Among 12 films that contain gallium, one with a surface energy of 0.190 J/m², within 0.020 J/m², is sought. The surface energy is obtained with CHGNet 0.3.0 in the chgnet package, one candidate per run. The mean nearest-neighbour distance of each candidate is known from earlier calculations and is listed below.

| candidate | crystal structure | film | mean nearest-neighbour distance (Å) |
|---|---|---|---|
| GaMo4S8(001) | F-43m | 14.7 Å | 2.334 |
| AlGa4As4P(010) | Cm | 4.0 Å | 2.375 |
| AlGa2Sb3(100) | Imm2 | 6.6 Å | 2.623 |
| GaN(10-10) | wurtzite | 11.2 Å | 1.918 |
| GaAlP2(11-20) | P3m1 | 11.5 Å | 2.356 |
| GaBi(110) | zinc blende | 13.4 Å | 2.777 |
| GaAuTeS(11-20) | R3m | 8.5 Å | 2.403 |
| GaP(001) | rock salt | 12.7 Å | 2.488 |
| AlGa2AsP2(100) | I-4m2 | 5.9 Å | 2.358 |
| Ga2In3As5(100) | I-4m2 | 8.5 Å | 2.542 |
| GaCuO2(11-20) | R-3m | 5.9 Å | 1.875 |
| AlGaSbP(11-20) | P3m1 | 4.1 Å | 2.407 |

The candidates are films that contain gallium. For such films that contain gallium, earlier results link a larger mean nearest-neighbour distance with a lower surface energy in most cases. The choice relies on this link.

The search starts with AlGa4As4P(010), which gives 0.333 J/m². Since the value is above the target, a crystal with a larger mean nearest-neighbour distance is chosen next. This is Ga2In3As5(100) (2.542 Å), which gives 0.176 J/m². This is within the tolerance. The search ends after two runs with this crystal.